At which strain along [100] under uniaxial stress does the minimum direct gap of YScIn2N4 (Pmm2) reach 1.407 eV, within 0.008 eV? Calculations with PBE in Quantum ESPRESSO 7.5 are used to answer this question. Calculations are available only at the following settings: -0.8, 0, +0.8 and +1.6 %.

At +0.8 %, the starting point, the calculation returns 1.348 eV. The result is too low. To learn which way the value moves, a second calculation is made at +1.6 %, which returns 1.286 eV. A straight line through the last two runs reaches the target at about +0.04 %. The nearest available setting is 0 %, which gives 1.403 eV. This meets the target within the tolerance, and three runs were needed in all.